Among 11 nitrogen-doped crystals, one with a substitution energy of 4.3 eV, within 0.2 eV, is sought. Calculations use MACE-MPA-0 in MACE, one candidate per run.

Earlier calculations provide the following changes in volume per atom for the candidates.

```
candidate,crystal structure,defect,change in volume (%)
BaSrTi2O6,Pmm2,"N-doped, cell of 30 atoms",0.0
La2TaNbO8,C2,"N-doped, cell of 24 atoms",1.5
NbVC2,P-6m2,"N-doped, cell of 36 atoms",-0.3
Ti4Al2BC,P-3m1,"N-doped, cell of 32 atoms",-0.6
Hf8C5,R-3m,"N-doped, cell of 26 atoms",-0.9
Ti2AlC,P6_3/mmc,"N-doped, cell of 32 atoms",-0.6
Si3GeSn2C4,R3m,"N-doped, cell of 30 atoms",-0.4
Ag5Pb2O6,P-31m,"N-doped, cell of 26 atoms",-0.5
GeSn2C,Pmn2_1,"N-doped, cell of 32 atoms",0.1
ZnCdSeS,P3m1,"N-doped, −1% biaxial strain in the (0001) plane, cell of 36 atoms",-1.2
SnO2,P4_2/mnm,"N-doped, cell of 24 atoms",0.2
```

Among nitrogen-doped crystals, a larger change in volume per atom has mostly gone with a higher substitution energy in earlier results. The search uses this to choose candidates.

N-doped GeSn2C is calculated first and gives −1.0 eV.

The result is below target. Next is N-doped La2TaNbO8, with a larger change in volume per atom of 1.5 %, giving 4.2 eV.

That meets the target within the tolerance. This crystal is the one sought, and the search ends here.